We are looking for a crystal among 13 crystals that contain vanadium whose maximum zone-centre phonon frequency without LO shift is 367 cm⁻¹, give or take 20 cm⁻¹. Each candidate is calculated separately with PET-OMat-S in UPET 0.3.1. From earlier calculations we already know the volume per atom of every candidate. The values are collected here:

| candidate | volume per atom (Å³) |
|---|---|
| VSe (WC type) | 16.0 |
| VW2CN2 (Amm2) | 9.9 |
| Zr4VN5 (R-3m) | 11.5 |
| V2RuRe (Heusler) | 13.8 |
| VGaC2 (P6_3mc) | 12.1 |
| V2AlC (R3m) | 12.0 |
| Ta2VW3C6 (Cm) | 10.7 |
| Ta2Nb2VC5 (Imm2) | 10.9 |
| VCo6Ge6 (P6/mmm) | 12.9 |
| NaVP2S7 (C2) | 26.4 |
| VCoSi (P-62m) | 12.1 |
| Mg4VN4 (P-43m) | 12.4 |
| Ta4VN5 (P-6m2) | 10.5 |

Within crystals that contain vanadium, earlier results link the two properties. Crystals with a larger volume per atom mostly have a lower maximum zone-centre phonon frequency without LO shift, and we pick the next candidate with this in mind.

The first candidate is Ta2VW3C6, and its maximum zone-centre phonon frequency without LO shift comes out as 652 cm⁻¹. Too high. We pick VSe, whose volume per atom is larger at 16.0 Å³, and obtain 272 cm⁻¹. From a straight line through the last two results, the target should sit at a volume per atom of about 14.7 Å³. V2RuRe, with 13.8 Å³, is the nearest remaining candidate and gives 243 cm⁻¹. The result for V2RuRe breaks the rule of thumb, a reminder that the volume per atom is not the only factor. The search continues. Since the result is too low, the next candidate should have a smaller volume per atom. We take Ta2Nb2VC5 (10.9 Å³) and get 665 cm⁻¹. The last two results give a linear estimate of about 12.9 Å³ for the volume per atom. Of the crystals still left, VCo6Ge6 is closest at 12.9 Å³. Its result is 372 cm⁻¹. That matches the target within the tolerance, and the search ends with this crystal.